This section describes a search for the biaxial strain in the (010) plane that brings the density of Pt4Si3Ge (Pm) to 12.40 g/cm³, within 0.01 g/cm³. All runs use PET-OMat-S in UPET. The set of admissible settings is restricted to -0.5, 0, +0.5 and +1 %.

The search begins at -0.5 %, where the result is 12.44 g/cm³. At this stage the result is too high. It is known that stretching a crystal usually lowers its density. The search therefore moves to 0 %, where the calculated value is 12.40 g/cm³. As this lies within the tolerance, the search terminates here.